The lattice parameter b of PtSnSe2S2 (Pm) as a function of pressure

The aim was to find the pressure at which PtSnSe2S2 (Pm) has a lattice parameter b of 3.704 Å, to within 0.001 Å, using LDA calculations in VASP. The available runs are restricted to 0, 2, 4 and 8 GPa, and intermediate settings were not computed.

We started at 4 GPa, which gives 3.689 Å. So far the result is too low. Because pressure usually shortens the lattice parameters, the search continued with 0 GPa and obtained 3.704 Å. The target is reached at 0 GPa, with a value of 3.704 Å, after two runs.